At which biaxial strain in the (100) plane does the volume per atom of Zn6TeCN2 (Pmn2_1) reach 20.308 Å³ within 0.040 Å³? Determined by calculations with PBE in VASP. Runs are possible only at 0, +1.2, +2.4 and +3.6 %.

At +3.6 %: 20.513 Å³. Current value: too high. Because stretching a crystal usually gives it more volume, the search moves to +2.4 % and obtains 20.289 Å³. That matches 20.308 Å³ within tolerance, and the search stops here, after two runs. Interpolating between runs gives about +2.50 % for exactly 20.308 Å³.